The search varies the share of In replaced by Al until the density of In4Sb3As (P-43m) matches 5.5 g/cm³ within 0.1 g/cm³, using r2SCAN in the unnamed code. Runs are possible at 0, 25, 50, 75 and 100 % only.

The first run, at 100 %, gives 4.1 g/cm³. The first result, from a setting at the end of the range, lies below the target. The remaining settings all lie on one side, and the search picks 75 % from them. This run returns 4.5 g/cm³. The last step moved the right way but not far enough, so the next run goes further, to 50 %. It gives 4.9 g/cm³. The direction is right, the step too small. The next run, at 25 %, gives 5.3 g/cm³. The value moved toward the target without reaching it. A run further on, at 0 %, gives 5.6 g/cm³. This lies within the tolerance, so the search stops here. The runs, interpolated, reach exactly 5.5 g/cm³ at about 8.3 %.